Objective: one of 11 crystals of four elements with an effective electron mass of 0.52 mₑ, to within 0.02 mₑ. Method: LDA in SIESTA, one candidate per run. Crystal structures were relaxed beforehand with r2SCAN+rVV10. Earlier calculations give the band gap of each candidate:

| candidate | structure | band gap (eV) |
|---|---|---|
| SnBiSbTe4 | R-3m | 0.380 |
| Mg2ZnGe3O6 | Pm | 1.197 |
| Ge4TeSe2S | Cm | 0.858 |
| NbSn2BiO6 | R3 | 1.798 |
| GeBi3SbTe7 | P3m1 | 0.475 |
| Mg2ZnSn5O8 | Pmm2 | 1.175 |
| MgZn2Sn5O8 | Pmm2 | 1.252 |
| Sr2GeSnF8 | P4mm | 3.650 |
| GeBiSbTe4 | C2/m | 0.431 |
| Mg2ZnSn3O6 | Pm | 1.153 |
| Ca2GeSnF8 | P4mm | 3.688 |

Among crystals of four elements, previous calculations indicate that those with a larger band gap mostly have a larger effective electron mass, which is used to select the next candidate.

1. Initial candidate: NbSn2BiO6, with 1.18 mₑ.
2. Since the result is too high, the next candidate has a smaller band gap. GeBiSbTe4, with 0.431 eV, gives 0.09 mₑ.
3. A straight line through the last two results places the target at a band gap of about 0.970 eV. The closest remaining candidate is Ge4TeSe2S (0.858 eV), which gives 0.24 mₑ.
4. The value falls short of the target. MgZn2Sn5O8, whose band gap is larger at 1.252 eV, is calculated next. It gives 0.62 mₑ.
5. The last two points, taken as linear, give a band gap of about 1.148 eV for the target. The nearest remaining candidate, Mg2ZnSn3O6 with 1.153 eV, gives 0.51 mₑ.

This crystal is therefore identified as the one sought, and no further candidates are examined.